Aim: find the thickness of a hydrogen-capped film with (110) faces at which SiGe (zinc blende) has an electron affinity of 3.447 eV (tolerance 0.010 eV). Method: PBE, run in GPAW 26.7.0. Calculations are limited to the settings 6, 7.9, 9.9 and 11.9 Å.

First run at 11.9 Å: 3.493 eV. An end setting was used first and its value is too high. Only one side is left to search, and 9.9 Å comes next, with 3.440 eV. This is close enough to 3.447 eV, so the search ends here, after two runs.